Among 9 crystals of two elements, one was sought whose Young's modulus came to 417 GPa, to within 10 GPa. The candidates were calculated one by one with revPBE, using VASP.

Values of the mean nearest-neighbour distance, known for each candidate from earlier work, are given in the table below.

```
candidate            mean nearest-neighbour distance (Å)
ScN (rock salt)                                    2.271
TaZn2 (cubic Laves)                                2.674
ZrC (rock salt)                                    2.364
HfZn2 (cubic Laves)                                2.768
VC (rock salt)                                     2.089
CoSi2 (fluorite)                                   2.328
TiN (rock salt)                                    2.136
ZrN (rock salt)                                    2.307
TiC (rock salt)                                    2.178
```

The selection was guided by earlier results for crystals of two elements, in which the Young's modulus was mostly lower where the mean nearest-neighbour distance was larger.

The first candidate was CoSi2, whose Young's modulus came out at 172 GPa. Too low a value led to VC, whose mean nearest-neighbour distance of 2.089 Å was smaller. The calculation gave 506 GPa. A straight line through the last two results put the target at a mean nearest-neighbour distance of about 2.153 Å. Of the candidates left, TiN came nearest, at 2.136 Å, and it gave 446 GPa. A straight line through the two most recent results met the target at a mean nearest-neighbour distance of about 2.159 Å. Since TiC came nearest with 2.178 Å, it was taken next and gave 420 GPa. This crystal was therefore the one sought, and the search ended after four runs.